Dependence of the in-plane stress of SiGe7 (Pmm2) on biaxial strain in the (100) plane

For SiGe7 (Pmm2), the biaxial strain in the (100) plane is sought that gives an in-plane stress of -5.3 GPa, with a tolerance of 0.5 GPa. All runs use LDA in CP2K. No setting other than -3, -1.5, +1.5 and +3 % can be used in the runs.

At -1.5 % the first result is -2.8 GPa.

The current result is too high. It is known that more stretching needs more tensile stress, so the search moves to -3 %, where the value is -5.6 GPa.

That lies within the tolerance, and no further runs are needed.